Here we search among 13 crystals with the half-Heusler structure for a minimum optical phonon frequency of 226.80 cm⁻¹. A result within 5.00 cm⁻¹ counts as a match. We calculate the candidates one after another with PBE in GPAW 26.7.0. Before we begin, it helps to look at the volume per atom of each candidate. The values come from earlier calculations and are shown below.

```
candidate  volume per atom (Å³)
VCoSi                    13.331
CeSO                     19.010
ZrCoSb                   18.823
ZrCoP                    15.427
ZrCoBi                   20.019
ZrCoAs                   16.570
HfPtSi                   18.988
AlGaAu                   19.064
PdPtSi                   15.768
LuAlAu                   23.108
TiFeSb                   17.651
MnPtSi                   16.408
LiZnP                    15.879
```

Earlier results for crystals with the half-Heusler structure show that those with a larger volume per atom mostly have a lower minimum optical phonon frequency. We can use this to guide our choice among the candidates.

1. We start with CeSO, whose minimum optical phonon frequency comes out as 116.05 cm⁻¹.
2. Too low. So the next pick has a smaller volume per atom. VCoSi, with 13.331 Å³, gives 296.66 cm⁻¹.
3. From a straight line through the two most recent results, we aim for a volume per atom of about 15.528 Å³. The nearest candidate left is ZrCoP, at 15.427 Å³, and the calculation gives 257.26 cm⁻¹.
4. A linear estimate from the last two results suggests a volume per atom of about 17.047 Å³. Among the crystals still left, ZrCoAs is nearest, at 16.570 Å³. Its result is 213.79 cm⁻¹.
5. If we draw a straight line through the last two results, it reaches the target at a volume per atom of roughly 16.228 Å³. The closest remaining candidate is MnPtSi (16.408 Å³), which gives 224.05 cm⁻¹.

We can stop here: this crystal meets the target of 226.80 cm⁻¹.